# The mean nearest-neighbour distance of MoN (P6_3/mmc) as a function of shear strain between [1-100] and [0001]

This brief looks for the shear strain between [1-100] and [0001] at which MoN (P6_3/mmc) has a mean nearest-neighbour distance of 2.135 Å, to within 0.002 Å. The calculations use PBE and are run with VASP. For reference, the available settings are 0, +1.8, +3.6 and +5.4 %, and no others.

The search starts at 0 %, with a result of 2.166 Å. A value above the target at the outermost setting leaves settings on one side only. The next, +3.6 %, yields 2.135 Å. This lies within the tolerance, so the search ends after two runs.